To find out at which thickness of a film with (001) faces the minimum direct gap of NaBr (rock salt) equals 4.16 eV to within 0.01 eV, a series of PBE calculations was run in CP2K. Only the settings 6, 9.1, 12.1 and 15.1 Å were available for the runs.

I started with a run at 6 Å, which gives 4.30 eV.

Run one used an end setting and came out too high. That leaves settings on one side only. Next is 12.1 Å, which gives 4.16 eV.

As this falls within the allowed deviation from 4.16 eV, the search stopped here, having taken two runs in total.